We search 8 antimony-doped crystals that contain phosphorus for one with a substitution energy of -0.55 eV within 0.09 eV, calculating substitution energy with HSE06 in the unnamed plane-wave code for one candidate at a time. Earlier calculations give the distance to the site's neighbours of each candidate:

| candidate | crystal structure | defect | mean distance to neighbours (Å) |
|---|---|---|---|
| InP | rock salt | Sb-doped, cell of 32 atoms | 2.91 |
| Ca3Zn2Cu2P4 | P-3m1 | Sb-doped, cell of 33 atoms | 2.53 |
| Pd5SnP | P4/mmm | Sb-doped, cell of 28 atoms | 2.85 |
| MoP2 | Cmc2_1 | Sb-doped, cell of 36 atoms | 2.39 |
| Sc2BiP | P6_3/mmc | Sb-doped, cell of 32 atoms | 2.94 |
| BP | wurtzite | Sb-doped, cell of 72 atoms | 2.15 |
| CaP | P-62m | Sb-doped, cell of 72 atoms | 2.58 |
| Zn2PN3 | Cmc2_1 | Sb-doped, cell of 36 atoms | 2.31 |

For antimony-doped crystals that contain phosphorus, a lower substitution energy is mostly found together with a larger distance to the site's neighbours, according to earlier results. Candidates are chosen accordingly.

The first candidate, Sb-doped InP, gives a substitution energy of 0.47 eV.

This is above the target, so the next candidate has a larger distance to the site's neighbours: Sb-doped Sc2BiP, with a distance to the site's neighbours of 2.94 Å. It gives -0.58 eV.

The crystal therefore matches the target of -0.55 eV within tolerance, after two runs.